At which biaxial strain in the (001) plane does MnCoAs4 (P2/m) attain a mean nearest-neighbour distance of 2.3766 Å, within a tolerance of 0.0006 Å? Calculations with SevenNet-0 in SevenNet are used to answer this. The set of admissible settings is restricted to -1, 0, +1 and +2 %.

The search begins at +1 %, where the result is 2.3816 Å. The present value is too high. As stretching a crystal usually moves its atoms apart, the appropriate next setting is −1 %. The calculation at this setting gives 2.3715 Å. Fitting a straight line to the two most recent runs gives an estimate of about 0.0 %. The nearest setting that can be used is 0 %, where the result is 2.3764 Å. The deviation from 2.3766 Å is within the tolerance. The search is therefore complete after three runs.